## Data for crystals of 5 elements: locating a given band gap

Among 9 crystals of 5 elements, one with a band gap of 1.7 eV is wanted, to within 0.2 eV. The band gap is obtained for each candidate in turn with PBEsol+D3(BJ), using GPAW. Before these calculations, the crystal structures were relaxed with r2SCAN. The mean atomic mass of each candidate is already known and is listed below.

```
candidate      structure  mean atomic mass (u)
Al4In2BiAs4P        P3m1                 73.10
K2BaMgP2O8         P-3m1                 30.70
CdCu4HgSn2Te8       Amm2                114.09
BaCaGe2H4O8          I-4                 28.42
ZnGa2In2CdO8          Pm                 48.20
Ba4ZnCu2HgO8      I4/mmm                 66.90
ZnCdHg2Se2S2        Pmm2                100.13
Sr2Cu2SeSF2         P4mm                 56.42
Zn3Ga3SbAs2S3         Cm                 64.42
```

For crystals of 5 elements, previous results indicate that the mean atomic mass and the band gap tend to move in opposite directions, a higher mean atomic mass mostly accompanying a smaller band gap. The next candidate is chosen with this in mind.

1. The first candidate is Ba4ZnCu2HgO8, with a band gap of 0.0 eV.
2. The value is too low. A crystal with a lower mean atomic mass is taken next, ZnGa2In2CdO8 (48.20 u), and gives 0.9 eV.
3. The last two results, taken on a straight line, point to a mean atomic mass of about 31.58 u. Of those still untried, K2BaMgP2O8 (30.70 u) lies closest, and it gives 5.4 eV.

The search was closed after three runs without a match. On the results so far and the rule guiding the search, the crystal sought should have a mean atomic mass between 30.70 u and 48.20 u, yet none of the untried candidates falls within that interval. The closest value found was that of ZnGa2In2CdO8, at 0.9 eV.